**Setting the biaxial strain in the (10-10) plane to obtain a target band gap for Sc3Al3Ga5BN12 (P31m)**

In this exercise we ask at which biaxial strain in the (10-10) plane the band gap of Sc3Al3Ga5BN12 (P31m) reaches 2.68 eV, within 0.01 eV. We answer the question with r2SCAN calculations in the unnamed code. The calculations in this exercise can only be run at the following settings: -3, -2, -1 and 0 %.

We begin with a run at 0 %, which gives 2.73 eV.

Since the first run already sat at an end of the range and came out too high, the search can only move the other way. -2 % gives 2.68 eV. This meets the target of 2.68 eV within the tolerance, and the search is complete.